Tuning the volume per atom of ZrO2 (Pca2_1) through the biaxial strain in the (100) plane

In this section I look for the biaxial strain in the (100) plane that brings the volume per atom of ZrO2 (Pca2_1) to 11.40 Å³, within 0.03 Å³, with calculations done in UPET at the PET-OMat-S level. Only the settings -3.6, -2.4, -1.2 and 0 % were available for the runs.

At 0 %, the first calculation gives 11.60 Å³. It is known that stretching a crystal usually gives it more volume. As the current value was too high, this pointed towards -1.2 %, and that run returned 11.41 Å³. This is close enough to the target of 11.40 Å³, so the search ended after two runs.